### Biaxial strain in the (001) plane as a route to a target volume per atom in CdTe (zinc blende)

Which biaxial strain in the (001) plane gives CdTe (zinc blende) a volume per atom of 32.751 Å³, within 0.010 Å³, is determined here by calculations with LDA in GPAW 26.7.0. Runs could be performed at 0, +0.5, +1 and +1.5 % and at no other settings.

The search begins at 0 %, which gives 32.555 Å³.

Here the value was too low, and stretching a crystal usually gives it more volume. The next setting chosen on that basis was +1 %, giving 32.752 Å³. That result is within the tolerance, and no further runs were needed.